Using PBE in VASP, the biaxial strain in the (111) plane was adjusted from run to run to bring the density of OsGe (P2_13) to 14.18 g/cm³, within 0.03 g/cm³. The available settings are limited to -0.8, 0, +0.8 and +1.6 %.

At 0 %, the starting point, the result is 14.40 g/cm³.

The value so far is too high. Since stretching a crystal usually lowers its density, the next run used +1.6 %, which gave 14.08 g/cm³.

The last two runs, joined by a straight line, point to about +1.10 %. Taking the nearest available setting, +0.8 %, gives 14.24 g/cm³.

The search ends without a match. The target of 14.18 g/cm³ lies between the results for +0.8 % and +1.6 %, which are neighbours among the available settings, yet both are outside the tolerance. +0.8 % comes closest with 14.24 g/cm³. Interpolating linearly gives roughly +1.10 %.